The question was which of 10 crystals that contain arsenic has an elastic constant C44 of 27.5 GPa, within 2.0 GPa. I calculated the elastic constant C44 one candidate at a time with r2SCAN in VASP. I have listed the mean nearest-neighbour distance for every candidate below, as known from earlier calculations.

```
candidate          mean nearest-neighbour distance (Å)
GaIn5As6 (P31m)                                  2.565
BaAgAs (P6_3/mmc)                                2.945
Al2InBiAs2 (P3m1)                                2.568
AlInAs2 (P3m1)                                   2.504
YAs (rock salt)                                  2.913
Ga3AsP2 (I-4m2)                                  2.382
In2AsP (P-4m2)                                   2.587
B2SbAs (P-4m2)                                   2.149
Al4AsP3 (P-43m)                                  2.385
Ga4As3P (P-43m)                                  2.408
```

To choose, I relied on what earlier results show for crystals that contain arsenic: where the mean nearest-neighbour distance is larger, the elastic constant C44 is mostly lower.

First up was B2SbAs, with a result of 125.5 GPa. Too high, so I picked YAs, whose mean nearest-neighbour distance of 2.913 Å is larger. Its result was 45.4 GPa. Since the result was too high, I moved to a crystal with a larger mean nearest-neighbour distance, BaAgAs (2.945 Å), and got 28.7 GPa. This one fits, and the search ended after three runs.